The question in this part is which of 10 crystals of space group P4/mmm has a formation energy of -2.03 eV/atom, within 0.08 eV/atom, where the formation energy is calculated for one candidate at a time with PBEsol in the unnamed code.

The mean nearest-neighbour distance of each candidate is already known from earlier calculations and is listed in the table below.

```
candidate,mean nearest-neighbour distance (Å)
ZrAl6W,2.7231
Ti6AlGaC2,2.2338
La2CuAu,3.1400
LaMg2TaO6,2.2078
RbFeBr4,2.7173
TaNb2WC4,2.2088
AlIn3,3.1155
Nb5Mo3,2.7558
LuAl2BiO6,2.0022
CoW,2.6113
```

For crystals of space group P4/mmm, earlier results indicate that a larger mean nearest-neighbour distance usually goes together with a higher formation energy. This helped in deciding which candidate to try.

The search begins with TaNb2WC4, for which the calculation gives -0.44 eV/atom.

As this is too high, a crystal with a smaller mean nearest-neighbour distance was needed, so LuAl2BiO6 (mean nearest-neighbour distance of 2.0022 Å) came next and gave -2.63 eV/atom.

The result is too low, which points to a larger mean nearest-neighbour distance. The next candidate is therefore LaMg2TaO6, with a mean nearest-neighbour distance of 2.2078 Å, and it gives -1.99 eV/atom.

Since this result lies within the tolerance, this crystal is the one being looked for, and the search was complete after three runs.